Using PBEsol in VASP 6.6.1, we look for the biaxial strain in the (100) plane that brings the mean nearest-neighbour distance of HfTi2NiSi4 (Pm) to 2.4143 Å, within 0.0007 Å. Calculations are available at -0.75, 0, +0.75 and +1.5 % and at no other settings.

We start at 0 %. This gives 2.4166 Å.

We know that stretching a crystal usually moves its atoms apart. With the current value too high, this points to -0.75 % as the next setting, which gives 2.4130 Å.

No available setting meets the tolerance. The neighbouring settings -0.75 % and 0 % give results on either side of 2.4143 Å, and of these -0.75 % comes closest with 2.4130 Å. Interpolating linearly between them, the target would be reached at about -0.48 %.